Sought: the pressure at which W2Si3Ge (Imma) has a volume per atom of 13.83 Å³, within 0.04 Å³. Calculations with PBE in GPAW. Only the settings 0, 1.5, 3 and 6 GPa are available for runs.

Run 1 at 0 GPa: 14.13 Å³.

The result is too high, and pressure lowers the volume per atom. The search therefore continues with 3 GPa, giving 13.94 Å³.

The last two runs, joined by a straight line, put the target near 4.7 GPa. At 6 GPa, the closest setting available: 13.75 Å³.

Neither 3 GPa nor 6 GPa, the two settings whose results enclose 13.83 Å³, is within tolerance. 6 GPa is closer, giving 13.75 Å³. A straight line between them places the target at approximately 4.7 GPa.